### Reaching a target mean nearest-neighbour distance in Al2CuIr (P4/mmm) by varying the pressure

Goal: a mean nearest-neighbour distance of 2.581 Å for Al2CuIr (P4/mmm), within 0.002 Å, by choosing the pressure. Method: PBE, run in Quantum ESPRESSO. Only the settings 0, 2, 4 and 8 GPa are open to us.

We begin at 0 GPa. The result is 2.593 Å. So far the value is too high. We know that pressure usually brings the atoms closer together. The search therefore moves to 4 GPa. The result is 2.571 Å. A straight line through the last two runs reaches the target at about 2.2 GPa. The nearest available setting is 2 GPa. It gives 2.582 Å. The result is close enough to 2.581 Å. The search is complete after three runs.